Question: at which pressure does the volume per atom of TaPb2BiO6 (P4/mmm) reach 14.95 Å³, within 0.04 Å³? Answered with MACE-MPA-0 calculations in MACE. Runs are limited to 0, 2, 4, 6 and 8 GPa.

Run 1 at 0 GPa yields 15.63 Å³. The value so far is too high. Since pressure lowers the volume per atom, the next setting is 4 GPa, which gives 15.15 Å³. A straight line through the last two runs reaches the target at about 5.7 GPa. Nearest available setting: 6 GPa, giving 14.94 Å³. This meets the target within the tolerance, and no further runs are needed.